At which biaxial strain in the (001) plane does SiC (zinc blende) reach an in-plane stress of 5.07 GPa, within 1.00 GPa? This is answered with PBE calculations in VASP 6.6.1. Only the settings -2.4, -1.2, +1.2 and +2.4 % are available for calculation.

A first calculation at +2.4 % gives 9.44 GPa. The search has so far given a value that is too high. We used the fact that more stretching needs more tensile stress to choose the next setting. That setting is -1.2 %. The result is -5.33 GPa. From a straight line through the last two results, the target lies at about +1.3 %. The next run is at +1.2 % and gives 4.91 GPa. The deviation from 5.07 GPa is within the tolerance. In total, the search took three runs.